Finding the biaxial strain in the (0001) plane that gives CaAl2Si2 (P-3m1) a chosen volume per atom

For CaAl2Si2 (P-3m1), the question is at which biaxial strain in the (0001) plane the volume per atom reaches 21.49 Å³, within 0.04 Å³. Calculations with PBEsol in SIESTA answer it one run at a time. Only the following settings can be computed: 0, +1, +2 and +3 %.

We begin at 0 %, which gives 20.64 Å³. With the current result too low, physics offers a clear hint: stretching a crystal usually gives it more volume. Following that hint, the search moves to +2 %, which gives 21.21 Å³. A straight line through the last two runs reaches the target at about +3.0 %. The nearest available setting is +3 %, which gives 21.47 Å³. That result lies within the tolerance, and the search ends here, after three runs.